# Biaxial strain in the (110) plane as a control on the mean nearest-neighbour distance of HfCoNiSi2 (I-4m2)

For HfCoNiSi2 (I-4m2), the goal is a mean nearest-neighbour distance of 2.3794 Å within 0.0020 Å, and the biaxial strain in the (110) plane that gives it is sought through PBEsol calculations in GPAW. Runs are possible at 0, +1.2, +2.4 and +3.6 % only, so the answer has to be one of these settings.

At 0 %, the first run yields 2.3623 Å. The value so far is too low. Since stretching a crystal usually moves its atoms apart, the next setting is +2.4 %, which gives 2.3753 Å. A straight line through the last two runs reaches the target at about +3.2 %. The nearest available setting is +3.6 %, which gives 2.3833 Å. No available setting reaches the target of 2.3794 Å within the tolerance. It lies between the results for the neighbouring settings +2.4 % and +3.6 %, but neither comes close enough. The closest is +3.6 %, with 2.3833 Å, and a straight line between the two results reaches 2.3794 Å at about +3.0 %.